At which share of Se replaced by S does the mean nearest-neighbour distance of GaCuSe2 (I-42d) come to 2.33 Å, within 0.01 Å? Calculations with r2SCAN+D3(BJ)-ATM in the unnamed plane-wave code answer this. Only the settings 0, 25, 50, 75 and 100 % can be run.

At 0 %, the first result is 2.40 Å. The first run used an end setting of the range and the result was too high. Only settings on one side remain. The next run uses 50 %, which gives 2.31 Å.

Between 0 % and 50 % the result crosses the target. The run at 25 % gives 2.33 Å. This is within tolerance of the target, and the search ends.